At which biaxial strain in the (001) plane does the volume per atom of CeRu2Si2 (I4/mmm) come to 16.962 Å³, within 0.020 Å³? Calculations with SevenNet-0 in SevenNet answer this. The data set covers -1.5, -1, -0.5 and 0 % and no intermediate settings.

At -1 %, the starting run gives 17.000 Å³.

It is known that stretching a crystal usually gives it more volume. With the current value too high, the next setting is -1.5 %, and it gives 16.918 Å³. No setting meets the tolerance. The target of 16.962 Å³ lies between the results for -1.5 % and -1 %, which are neighbouring settings, but neither is close enough. The closer one is -1 %, with 17.000 Å³. A straight line between the two results reaches the target at about -1.23 %.